**Screening crystals that contain aluminium by their Debye temperature**

Our task is to find a crystal. It should have a Debye temperature of 209 K, within 10 K. The candidates are 12 crystals that contain aluminium, and we calculate them one by one with SevenNet-0 in SevenNet 0.13.0. The mean atomic mass does not need to be calculated. The table below gives it for every candidate.

| candidate | mean atomic mass (u) |
|---|---|
| Al2InB3N6 (P3m1) | 23.77 |
| LaAl2BiO6 (P4/mmm) | 49.78 |
| Al3P2N (P3m1) | 26.15 |
| YAlN2 (P3m1) | 35.98 |
| Li3AlGa2S5O (Cm) | 30.30 |
| YAl2GaO6 (R3) | 30.86 |
| ScAlIn2N4 (Cmmm) | 44.70 |
| YAl4Ga2InO12 (R3) | 32.15 |
| Al3Co2Ag (Cm) | 51.11 |
| Al2GaSb3 (P3m1) | 81.49 |
| AlIn2As2P (I-4m2) | 72.91 |
| Mg2Al3InO8 (Cm) | 26.60 |

Here is a useful pattern from earlier results. Among crystals that contain aluminium, the Debye temperature is mostly lower when the mean atomic mass is higher. This guides the search. First we calculate AlIn2As2P. The result is 263 K. The value lies above the target. The next candidate should have a higher mean atomic mass. Al2GaSb3 has 81.49 u, and it gives 209 K. That is a match. The crystal meets the target of 209 K, and the search ends after two runs.